We search 11 crystals that contain oxygen for one with a density of 6.274 g/cm³, within 0.090 g/cm³. Each candidate is calculated separately with PBE+D3 in SIESTA.

The mean atomic mass of each candidate is already known:

| candidate | mean atomic mass (u) |
|---|---|
| LuInO3 (P6_3/mmc) | 68 |
| MgZn2O3 (Cm) | 34 |
| Ge2As2O (Cmc2_1) | 62 |
| ZnO (wurtzite) | 41 |
| Al2In2SiO8 (C2/m) | 34 |
| Zn2GaAgO4 (P2/m) | 47 |
| Si2GeSnO8 (Cmmm) | 31 |
| La2O3 (P-3m1) | 65 |
| MgZn2SnO4 (P1) | 42 |
| SrO2 (I4/mmm) | 40 |
| Al2O3 (I4/mmm) | 20 |

Among crystals that contain oxygen, mean atomic mass and density mostly rise together: a higher mean atomic mass tends to mean a higher density. This guides our choice. We calculate SrO2 first and get 4.611 g/cm³. Too low. Next is Ge2As2O, whose mean atomic mass is higher, at 62 u. The result is 4.782 g/cm³. This is too low, so we pick a crystal with a higher mean atomic mass: LuInO3, at 68 u. It gives 7.898 g/cm³. The linear estimate is a mean atomic mass of about 65 u. The closest remaining candidate is La2O3, at 65 u, which gives 6.599 g/cm³. Across four runs, the search did not reach its goal. The data and the guiding rule place the wanted mean atomic mass between 62 u and 65 u. There is no untried candidate in that interval. The nearest value was 6.599 g/cm³, for La2O3.